Using PBE in VASP, we search for the biaxial strain in the (100) plane that gives ZrSi5N8 (Pm) a density of 3.525 g/cm³, within a tolerance of 0.005 g/cm³. Only the settings -2.4, -1.6, -0.8 and 0 % can actually be computed here.

We start at 0 % and get 3.491 g/cm³. So far the result is too low. We know that stretching a crystal usually lowers its density. That points us to -1.6 %, and this run gives 3.559 g/cm³. A straight line through the last two runs reaches the target at about -0.80 %. The nearest available setting is -0.8 %, and it gives 3.524 g/cm³. This lands close enough to 3.525 g/cm³, and we stop.